Among 8 crystals of space group I-4m2, one with a band gap of 1.932 eV, within 0.060 eV, is wanted. The calculations are done with MS2 in GPAW 26.7.0, candidate by candidate. From earlier calculations, the candidates have the following values of formation energy.

| candidate | formation energy (eV/atom) |
|---|---|
| In2AgAsSe2 | −0.31 |
| Al3SbAs2 | −0.45 |
| ZnCd2Se3 | −0.59 |
| Al2GaP3 | −0.65 |
| GaB2P3 | −0.28 |
| Cd2PbSe3 | −0.44 |
| In3SbAs2 | −0.17 |
| Ga3SbAs2 | −0.24 |

In earlier results for crystals of space group I-4m2, the formation energy and the band gap mostly move in opposite directions, so a higher formation energy points to a smaller band gap. This guides the choice.

The first candidate is ZnCd2Se3, with a band gap of 1.057 eV. That is too low. Moving to a lower formation energy, we take Al2GaP3, whose formation energy is −0.65 eV/atom. Its result is 1.970 eV. With a result this close to 1.932 eV, this crystal is the answer, found after two runs.